# Screening crystals that contain hafnium by bulk modulus

Task: among 14 crystals that contain hafnium, find one with a bulk modulus of 58.68 GPa to within 9.00 GPa. Candidates are calculated one after another with MACE-MPA-0+D3(BJ) in MACE. Earlier calculations give the formation energy for all candidates, collected in this table.

```
candidate,structure,formation energy (eV/atom)
Sr2HfGeO6,Fm-3m,-3.1064
HfSi2GeO8,C2,-2.7762
HfCd2GeO6,R3,-2.1758
Hf3SnO8,P-43m,-3.2698
HfGe5N4O6,Cm,-1.2569
ZrHf5Si2O16,I-4m2,-3.5501
HfPtSe4,P2/m,-0.7804
ZrHfSn2S8,C2/m,-1.0669
ZrHfO4,P-4m2,-3.6603
HfSn3Se3S5,Pm,-0.7578
Sr2HfSnO6,P4/m,-3.0719
HfSnSe2S2,Cm,-0.9982
HfSiGe2N4O2,P1,-1.2803
ZrHfCl8,P-1,-2.0401
```

Among crystals that contain hafnium, a higher formation energy mostly goes with a lower bulk modulus in earlier results. We use that to guide the choice.

First candidate: ZrHf5Si2O16, with a bulk modulus of 243.96 GPa. The last result is above the target, so the search moves to a higher formation energy. HfSnSe2S2, with −0.9982 eV/atom, gives 32.86 GPa. Linear estimate: a formation energy of about −1.3103 eV/atom. The nearest remaining candidate is HfSiGe2N4O2 at −1.2803 eV/atom, which gives 64.65 GPa. That matches 58.68 GPa within the tolerance, so this is our crystal.